**Finding the biaxial strain in the (0001) plane that gives ZnHgSn2O6 (R3) a chosen band gap**

The band gap of ZnHgSn2O6 (R3) is to be brought to 0.626 eV, within 0.020 eV, by choosing the biaxial strain in the (0001) plane. optB88-vdW calculations in CP2K 2026.2 are used. Runs can be made at -1.2, 0, +1.2 and +2.4 % only.

The search starts at 0 %. This gives 0.539 eV.

This is too low. One run does not show which way to go. A second run is made at -1.2 %. It gives 0.628 eV.

The value is within the tolerance of the target, so the search stopped.

An interpolation between the runs places exactly 0.626 eV at about -1.17 %.